The goal is a maximum zone-centre vibration frequency of 525.28 cm⁻¹ for HfN (rock salt), with a tolerance of 1.00 cm⁻¹. We vary the share of Hf replaced by Sc and calculate each case with PBE in the unnamed plane-wave code. Runs can only be made at 0, 25, 50, 75 and 100 %.

We start at 50 %. The result is 496.04 cm⁻¹.

The result is too low, but one point alone does not show the direction. A second run at 0 % gives 485.75 cm⁻¹.

That step took us away from the target. We turn around and try 75 %, obtaining 524.90 cm⁻¹.

The run at 75 % gives 524.90 cm⁻¹, which is close enough to 525.28 cm⁻¹. The search ends after three runs.